For Sc3In2N5 (I4/mmm), we searched for the biaxial strain in the (001) plane at which the density equals 6.101 g/cm³ to within 0.010 g/cm³, using PBE as implemented in Quantum ESPRESSO 7.5. Only the settings -3, -2, -1 and 0 % are accessible in these calculations.

Starting at 0 %, we obtain 5.965 g/cm³.

At this point the value is too low. It is known that stretching a crystal usually lowers its density. Following this, we chose −2 %, which gives 6.108 g/cm³.

That result lies within the tolerance, so the search stops after two runs.